## Tuning the in-plane stress of WMoSeS3 (P3m1) by biaxial strain in the (0001) plane

Calculations with GFN1-xTB in tblite were used to determine at which biaxial strain in the (0001) plane the in-plane stress of WMoSeS3 (P3m1) came to 2.85 GPa, within 0.60 GPa. Runs were possible at -3, -1.5, +1.5 and +3 % and at no intermediate or further settings.

A first run was made at −3 % and gave −6.82 GPa. The result up to this point had been too low. As more stretching needs more tensile stress, −1.5 % lay on the side that should correct this, and it gave −3.22 GPa. A straight line through the last two runs reached the target at about +1.0 %. The nearest available setting was +1.5 %, which gave 2.91 GPa. The search was therefore finished, having reached 2.85 GPa within the tolerance.

The runs were recorded as follows, listed in the order of execution.

```
strain (%)  in-plane stress (GPa)
−3                          −6.82
−1.5                        −3.22
1.5                          2.91
```